Using PBEsol in GPAW 26.7.0, the thickness of a film with (001) faces is varied until the work function of NbC (rock salt) lies within 0.020 eV of 3.623 eV. Runs are possible at 4.4, 6.7, 8.9 and 11.1 Å only, so the answer has to be one of these settings.

With the setting at 4.4 Å, the first result is 3.461 eV.

With the first setting already at the limit of the range and its result too low, every remaining candidate lies on one side. Next in line is 6.7 Å, with a result of 3.610 eV. Here the target of 3.623 eV is met within the tolerance, after two runs in total.